## Selecting one of the crystals of three elements by its effective hole mass

The effective hole mass is to be calculated with LDA (VWN) in FLEUR, one crystal at a time, until one of 13 crystals of three elements is found with a value of 1.379 mₑ, within 0.040 mₑ. Structural relaxation was not part of these runs. It had been done before, with PBE+D3(BJ).

The table below summarises the band gap for each candidate, taken from earlier calculations.

| candidate | structure | band gap (eV) |
|---|---|---|
| WMoO4 | P-6m2 | 0.4 |
| ZrNCl | R-3m | 1.7 |
| Ga4Te3S | P3m1 | 0.3 |
| ZnSnO2 | I4mm | 1.1 |
| LiGaBr4 | Cmmm | 0.9 |
| WMoS4 | P-6m2 | 0.7 |
| Hf3Se2S4 | P3m1 | 0.3 |
| LuYCl6 | C2 | 4.4 |
| Be2PI | P3m1 | 1.4 |
| HfPtS4 | P2/m | 0.6 |
| MoTeSe | P6_3mc | 0.5 |
| TiPBr | P3m1 | 1.1 |
| In2SeS | P-3m1 | 0.3 |

In earlier results for crystals of three elements, those with a larger band gap mostly also had a larger effective hole mass. This trend is used to decide which candidate to try next. We start with MoTeSe. Its effective hole mass comes out as 1.082 mₑ. The value is too low, so the search turns to a larger band gap: ZnSnO2, at 1.1 eV, gives 0.495 mₑ. The rule of thumb fails for ZnSnO2, whose result moved away from the target. The band gap is not all that counts, and further candidates are tried. Because the last result falls short of the target, LuYCl6 is taken next for its larger band gap of 4.4 eV. Its result is 1.384 mₑ. This value satisfies the tolerance, and the search among the crystals stops with this one.